### Search over strain along [0001] under uniaxial stress for a target uniaxial stress in BaSi2 (CdI2 type)

At which strain along [0001] under uniaxial stress does the uniaxial stress of BaSi2 (CdI2 type) come to 0.843 GPa, within 0.200 GPa? Calculations with r2SCAN in VASP 6.6.1 give the answer. Keep in mind that runs exist for -2.4, -1.2, +1.2 and +2.4 % only.

Starting at -1.2 %, we obtain -0.863 GPa. At this point the result is too low. It is known that more stretching needs more tensile stress. The search therefore continues with +1.2 %, and the value becomes 0.867 GPa. The result lies within the tolerance, and no further runs are needed.